### Memo: strain along [001] under uniaxial stress needed to reach a target volume per atom for ZnCdHg2Te4 (P-42m)

This memo reports a search for the strain along [001] under uniaxial stress at which ZnCdHg2Te4 (P-42m) has a volume per atom of 32.84 Å³, to within 0.01 Å³. All runs use PBEsol in Quantum ESPRESSO. Only the following settings can be checked: 0, +1, +2 and +3 %.

The first run, at +2 %, gives 32.95 Å³. Current result: too high. It is known that stretching a crystal usually gives it more volume. That points to +1 %, which gives 32.91 Å³. The next setting comes from a straight line through the last two runs, which hits the target at roughly −0.7 %. Nearest available is 0 %, with 32.84 Å³. Since this is within tolerance, the search ends after three runs.